## Reaching a target density in AlGa4SbAs4 (Cm) by varying the share of As replaced by P

Goal: a density of 4.5 g/cm³ for AlGa4SbAs4 (Cm), within 0.1 g/cm³, by choosing the share of As replaced by P. Method: GFN1-xTB, run in tblite 0.8.0. Only the settings 0, 25, 50 and 75 % are open to us.

At 25 %, the first run yields 4.7 g/cm³. We are above the target. To learn the direction, a second run is needed. At 0 % it gives 4.9 g/cm³. A linear estimate from the last two runs points to about 50 %. The closest setting we can use is 50 %. The result there is 4.5 g/cm³. This falls within the tolerance. No further runs are needed.